The question here is which of 12 crystals that contain arsenic has a shear modulus of 62.9 GPa, to within 1.0 GPa. I calculated the shear modulus of the candidates one after another with PET-OMat-S, using UPET.

Earlier calculations provide the mean nearest-neighbour distance for each of the candidates. These values are collected in the table below.

| candidate | mean nearest-neighbour distance (Å) |
|---|---|
| Ga5AsN4 (R3m) | 2.02 |
| Ga3In2SbAs4 (Cm) | 2.54 |
| In3AsP2 (P4mm) | 2.60 |
| In2AsP (I-42d) | 2.61 |
| Al4GaAs5 (Imm2) | 2.48 |
| Al5GaIn2As8 (Imm2) | 2.50 |
| Zn6AsP3 (R-3m) | 2.48 |
| Al6SbAs5 (P3m1) | 2.50 |
| K8ZnHgAs2P2 (Pm) | 2.93 |
| Sr4As3 (I-43d) | 3.15 |
| In12Bi2SbAs3P6 (P1) | 2.64 |
| Al3Ga3AsP5 (P1) | 2.39 |

For crystals that contain arsenic, previous results indicate that the shear modulus is mostly lower when the mean nearest-neighbour distance is larger. This guided my selection.

My first calculation was for In12Bi2SbAs3P6, giving 23.0 GPa.

This is too low, so I turned to a crystal with a smaller mean nearest-neighbour distance: Ga5AsN4, whose mean nearest-neighbour distance is 2.02 Å. It gave 63.2 GPa.

This agrees with 62.9 GPa within the tolerance, so no further candidates needed to be examined.